This page records a search for the strain along [100] under uniaxial stress that brings the band gap of Si3Ge3N8 (C2) to 2.62 eV (tolerance 0.01 eV), using PBE in CP2K 2026.2. Runs are possible at 0, +1.2, +2.4 and +3.6 % and at no other settings.

I started at 0 %, which gives 2.76 eV. Since the starting setting was already an extreme one and the result was too high, I could only move in one direction. The next run, with +2.4 %, gives 2.62 eV. This meets the target of 2.62 eV within the tolerance, and I stopped after two runs.